Matching a wanted mean nearest-neighbour distance across crystals that contain hafnium

Which of 12 crystals that contain hafnium has a mean nearest-neighbour distance of 2.194 Å within 0.020 Å? Mean nearest-neighbour distance is calculated one candidate at a time with r2SCAN in the unnamed code. Known mean atomic mass of each candidate:

| candidate | structure | mean atomic mass (u) |
|---|---|---|
| HfWO4 | Cmmm | 71 |
| Hf2Ti3NbN6 | Cm | 56 |
| HfNbC2 | P-3m1 | 74 |
| ZrHfO4 | P-4m2 | 56 |
| Sr4Hf3O10 | I4/mmm | 62 |
| HfTi3N4 | I4/mmm | 47 |
| HfTiGa2As2 | C2 | 86 |
| Ba3ZrHf2O9 | P4/mmm | 67 |
| HfCu2Si2 | I4/mmm | 72 |
| ZrHfTiAlN | Pmma | 72 |
| ZrHfNb2N4 | P3m1 | 64 |
| CaHfAl2O6 | P4/mmm | 37 |

The search is guided by earlier results for crystals that contain hafnium: where the mean atomic mass is higher, the mean nearest-neighbour distance is mostly larger as well. ZrHfNb2N4 first. Its mean nearest-neighbour distance comes out as 2.220 Å. Above the target, so a lower mean atomic mass is tried next. Sr4Hf3O10, at 62 u, gives 2.196 Å. Match found after two runs: this crystal meets 2.194 Å within tolerance.